The aim is to find, among 8 crystals of space group P4/mmm that contain carbon, one whose lattice parameter a is 3.265 Å within 0.006 Å. Candidates are done one at a time, with LAK in VASP 6.6.1.

The candidates and their known mean atomic mass are as follows:

\begin{tabular}{lr}
\hline
candidate & mean atomic mass (u) \\
\hline
TiVCN & 31 \\
TiTaCN & 64 \\
TiTaC2 & 63 \\
Nb2CN & 53 \\
ZrTaC2 & 74 \\
TaNbCN & 75 \\
TiNbCN & 42 \\
ZrHfC2 & 73 \\
\hline
\end{tabular}

Earlier results for crystals of space group P4/mmm that contain carbon show that a higher mean atomic mass mostly goes with a larger lattice parameter a. This guides the choice among the candidates. First comes TiVCN, with a lattice parameter a of 2.980 Å. The value is too low. So the next pick is ZrTaC2, whose mean atomic mass is higher, at 74 u. It gives 3.262 Å. This is the crystal that was sought. The search ends.